**Setting the band gap of HfPbSO2 (P4/mmm) through the pressure**

The question here is at which pressure the band gap of HfPbSO2 (P4/mmm) reaches 1.430 eV, within 0.004 eV. I answered it with PBE calculations in VASP. I should say that runs are possible at 0, 2.5, 5, 7.5 and 10 GPa and at nothing in between.

Starting at 0 GPa, the result was 1.461 eV. The first run was at one end of the available settings, and its result came out too high. That leaves only the settings on one side, so the next run used 2.5 GPa, which gives 1.455 eV. The linear estimate from the two latest runs is about 12.9 GPa. At 10 GPa, the nearest setting available, the result was 1.381 eV. A linear estimate from the last two runs gives about 5.0 GPa. The next run was therefore at 5 GPa, the nearest available setting, with a result of 1.430 eV. That meets the target within the tolerance, so there was no need to go further. In all, the search used four runs.

The runs described so far are listed below in the order they were made.

| pressure (GPa) | band gap (eV) |
|---|---|
| 0 | 1.461 |
| 2.5 | 1.455 |
| 10 | 1.381 |
| 5 | 1.430 |